Locating a crystal with a chosen formation energy among crystals that contain tantalum

Among 14 crystals that contain tantalum, we look for one with a formation energy of -0.891 eV/atom, within 0.100 eV/atom, calculating the formation energy with MACE-MPA-0 in MACE for one candidate at a time. We start from the mean nearest-neighbour distance values of the candidates, which earlier calculations have already provided.

```
candidate    structure  mean nearest-neighbour distance (Å)
HfTa2NbV2C4         Pc                               2.1430
TaNi2           I4/mmm                               2.6010
TaMn4Al8        I4/mmm                               2.5464
HfTa2NbO8         Imm2                               2.0369
TiTaVSi6            P2                               2.5187
LiTaO3            C2/c                               1.9775
Ta4Nb2N3            Cm                               2.1577
TaVN2             Pmm2                               2.1353
TaNbWC3           P3m1                               2.2075
TaW           I4_1/amd                               2.8054
Ta2NbCo12W      I4/mmm                               2.5532
TaVSi2           P-6m2                               2.4843
Ta4NbV3C4           Pm                               2.0995
TiTa2NbSi8        Pmm2                               2.5090
```

Earlier results for crystals that contain tantalum show that those with a larger mean nearest-neighbour distance mostly have a higher formation energy, and we use this to guide the choice among them.

We begin with TaMn4Al8, whose formation energy comes out at -0.263 eV/atom.

The result exceeds the target, which points to a smaller mean nearest-neighbour distance. We therefore take TaVSi2 (2.4843 Å) and obtain 0.266 eV/atom.

Against expectation, the value for TaVSi2 moved away from the target, so the mean nearest-neighbour distance is only part of the picture. We continue nonetheless. Since the value is too high, the next candidate should have a smaller mean nearest-neighbour distance. We chose Ta4Nb2N3, with 2.1577 Å, and found -0.898 eV/atom.

This is within the tolerance of the target value, so this crystal is the one we were looking for, found after three runs.